Here the question is which crystal among 9 films with (110) faces reaches a band gap of 4.149 eV, within 0.100 eV. We calculate the band gap candidate by candidate with HSE06 in the unnamed code.

For every candidate the mean nearest-neighbour distance is known from earlier calculations, and the table below summarises these values.

| candidate | crystal structure | film | mean nearest-neighbour distance (Å) |
|---|---|---|---|
| NbBiO4(110) | Cmc2_1 | 11.3 Å | 1.97 |
| La2SeNF(110) | C2/m | 15.1 Å | 2.45 |
| Ga2GeTe(110) | I-42d | 16.8 Å | 2.52 |
| Mg2V2O7(110) | C2/m | 15.1 Å | 1.76 |
| Mn2As2O7(110) | C2/m | 5.2 Å | 1.75 |
| GaAlSb2(110) | I-42d | 17.4 Å | 2.65 |
| CdSiP2(110) | I-42d | 6.0 Å | 2.28 |
| GeSn4Te5(110) | I4 | 13.9 Å | 2.91 |
| Sr2ZnAsP(110) | Cmc2_1 | 12.2 Å | 2.64 |

The choice of candidates is guided by earlier results for films with (110) faces, in which a larger mean nearest-neighbour distance mostly comes with a smaller band gap.

1. The first candidate is GeSn4Te5(110), and the calculation gives 1.197 eV.
2. That falls short of the target, so we move to NbBiO4(110), which has a smaller mean nearest-neighbour distance of 1.97 Å. The calculation gives 3.871 eV.
3. A straight line through the last two results puts the target at a mean nearest-neighbour distance of about 1.87 Å. Nearest remaining: Mg2V2O7(110) (1.76 Å), which gives 4.415 eV.

No untried candidate has a mean nearest-neighbour distance between 1.76 Å and 1.97 Å, which is the range that the results so far and the guiding rule point to for the crystal we are after. The search for a crystal meeting the target of 4.149 eV therefore finishes after three runs without a match, and the best result remains that of Mg2V2O7(110), at 4.415 eV.